The question addressed here is at which biaxial strain in the (001) plane the in-plane stress of TaC (rock salt) reaches -6.19 GPa, within 1.00 GPa. It is answered by PBEsol calculations in CP2K 2026.2. Runs can be performed at -1.6, -0.8, +0.8 and +1.6 % and at no other settings.

The search begins at +1.6 %, where the value is 12.44 GPa.
The current value is too high. It is known that more stretching needs more tensile stress. The search therefore moves to +0.8 %, which yields 6.38 GPa.
A straight line through the last two runs reaches the target at about -0.86 %. The nearest available setting, -0.8 %, gives -6.80 GPa.
This value meets the target of -6.19 GPa within the tolerance, and no further run is needed.